## Finding the thickness of a film with (110) faces that gives SnSe2 (I-42d) a target electron affinity

At which thickness of a film with (110) faces does the electron affinity of SnSe2 (I-42d) reach 5.005 eV, within 0.009 eV? We answer this with a series of PW91 calculations in PySCF. All structures had previously been relaxed with PBE, a different method from the one used for the properties. Because the runs could be performed only at 8.9, 13.4, 17.8 and 22.3 Å, the search for the wanted value is restricted to these settings.

The first run, at 17.8 Å, gives 5.056 eV.
The value is too high. Because one run cannot indicate the direction, a second one at 8.9 Å is needed, and it gives 4.909 eV.
Because the target lies between the results for 8.9 Å and 17.8 Å, we place the next run at 13.4 Å, which gives 5.001 eV.
The value is therefore acceptable, and the search concludes after three runs in total.